Using PBE in GPAW 26.7.0, the biaxial strain in its plane is varied until the maximum zone-centre phonon frequency without LO shift of HfSeS (single layer) lies within 1 cm⁻¹ of 298 cm⁻¹. The available settings were limited to 0, +0.75, +1.5 and +2.25 %.

With the setting at 0 %, the first result is 303 cm⁻¹.

With the first setting already at the limit of the range and its result too high, every remaining candidate lies on one side. Next in line is +1.5 %, with a result of 293 cm⁻¹.

Linear estimation from the last two runs gives about +0.75 %. At +0.75 %, the closest setting available, the result is 298 cm⁻¹.

With this value inside the tolerance, the search stops after three runs.